**AlGa4As4P (Cm): solving for the biaxial strain in the (001) plane that yields a given band gap**

We want to find the biaxial strain in the (001) plane at which AlGa4As4P (Cm) has a band gap of 0.739 eV, give or take 0.020 eV. The runs use PBEsol in VASP. You can choose from 0, +0.75, +1.5 and +2.25 %. Other settings cannot be run.

We start at +0.75 % and get 0.858 eV. That is too high, and one run does not tell us which way to go, so we try +1.5 % next. It gives 0.731 eV. This is within the tolerance of the target, so the search stops here.